# Searching among crystals of space group R3m for a wanted volume per atom

Among 12 crystals of space group R3m, I searched for the one whose volume per atom is 8.23 Å³, with a tolerance of 0.60 Å³. I calculated the volume per atom for each candidate in turn using PBEsol in GPAW 26.7.0. Since the mean atomic mass was already available for all candidates, I collected it in this table.

```
candidate,mean atomic mass (u)
AlInAs2,72.9
CaSnO2,47.7
ScCdPS,55.1
SrTiO3,36.7
MgRuP2,46.8
TiCrSiN,35.5
GaInSbAs,95.3
LaLuBiP,138.5
NaTiBrN,41.2
SiC3,16.0
TaNbC,95.3
LuYPCl,82.6
```

Since earlier results for crystals of space group R3m show that a higher mean atomic mass mostly means a larger volume per atom, I used the mean atomic mass to decide where to look next.

The first candidate I calculated was GaInSbAs, and its volume per atom came out as 28.52 Å³.

This was too high, so I chose a crystal with a lower mean atomic mass next: SiC3, whose mean atomic mass is 16.0 u. It gave 8.06 Å³.

This crystal matches the target of 8.23 Å³ within the tolerance, which ended my search.